## MgZnO2 (P-4m2): maximum zone-centre phonon frequency without LO shift against biaxial strain in the (001) plane

Runs with PBE in VASP are used to find the biaxial strain in the (001) plane at which MgZnO2 (P-4m2) reaches a maximum zone-centre phonon frequency without LO shift of 521.76 cm⁻¹. A deviation of up to 0.80 cm⁻¹ is accepted. The runs are limited to -2, -1, 0, +1 and +2 %.

At 0 %, the first run yields 516.53 cm⁻¹.

This is too low. One run does not show which way to go. A second run at -2 % gives 531.32 cm⁻¹.

A straight line through the two latest points suggests -0.7 %. Running at -1 %, as close as the settings allow, gives 522.00 cm⁻¹.

This is close enough to the target of 521.76 cm⁻¹. The search is complete.